This search goes through 12 strontium vacancies to find one with a defect formation energy of 3.881 eV within 0.200 eV. Candidates are calculated one by one using PBEsol in the unnamed plane-wave code. The table below lists the outward shift of the neighbours of each candidate, taken from earlier calculations.

| candidate | crystal structure | defect | mean outward shift of neighbours (Å) |
|---|---|---|---|
| SrAu2O4 | I4_1/a | Sr vacancy, cell of 27 atoms | 0.1 |
| SrNi2Ge | P6_3/mmc | Sr vacancy, cell of 31 atoms | 0.0 |
| Sr3GeO5 | P-43m | Sr vacancy, cell of 35 atoms | 0.2 |
| SrPt3P | P4/nmm | Sr vacancy, cell of 29 atoms | -0.1 |
| Sr2LiGe3 | Pnnm | Sr vacancy (11-fold site), cell of 47 atoms | -0.1 |
| Sr3P2 | P-3m1 | Sr vacancy (12-fold site), cell of 29 atoms | -0.1 |
| Sr2TiO4 | Immm | Sr vacancy, −0.75% biaxial strain in the (100) plane, cell of 34 atoms | 0.1 |
| SrZn2Sb2 | P-3m1 | Sr vacancy, cell of 29 atoms | -0.1 |
| Sr3Fe2CuO6 | P4/mmm | Sr vacancy (site 2 of 2), cell of 47 atoms | 0.1 |
| SrCu2O3 | Cmmm | Sr vacancy, cell of 35 atoms | 0.1 |
| Sr3Ir2O7 | Ccce | Sr vacancy (8-fold site), cell of 47 atoms | 0.1 |
| Sr4AlMoO8 | Cmmm | Sr vacancy (site 1 of 2), cell of 27 atoms | 0.1 |

Within strontium vacancies, earlier results link the two properties. Crystals with a larger outward shift of the neighbours mostly have a higher defect formation energy, and we pick the next candidate with this in mind.

For the Sr vacancy in Sr3Fe2CuO6, the first crystal we try, the result is 5.676 eV.

Since the result is too high, the next candidate should have a smaller outward shift of the neighbours. We take the Sr vacancy in SrPt3P (-0.1 Å) and get 3.995 eV.

This is the one we were looking for, found after two runs.